Screening crystals that contain tantalum for a chosen mean nearest-neighbour distance

One at a time, 12 crystals that contain tantalum are calculated with r2SCAN in GPAW 26.7.0 until one has a mean nearest-neighbour distance of 2.2304 Å, within 0.0200 Å. Known values of mean atomic mass for the candidates:

```
candidate,mean atomic mass (u)
TaInO4 (Cmc2_1),60
LiTaSe2 (P6_3/mmc),86
TaNbVC3 (P3m1),60
Ta6CN2 (P-31m),125
Ta8NbWC10 (P2/m),92
Ta3Ga (Cmmm),153
Hf2TaVSi4 (Pmmm),88
TiTaSiC (R3m),67
TaNb4VN6 (P-62m),57
TiTa5Ru6 (P2/m),130
Hf2TaC (Imm2),137
Ta2NbC3 (P-3m1),82
```

Earlier results for crystals that contain tantalum show that those with a higher mean atomic mass mostly have a larger mean nearest-neighbour distance. This guides the choice. Calculated first, TaInO4 gives 1.9564 Å. Too low. Moving to a higher mean atomic mass, the next candidate is Ta8NbWC10 (92 u), which yields 2.2184 Å. That meets the target of 2.2304 Å, and the search stops after two runs.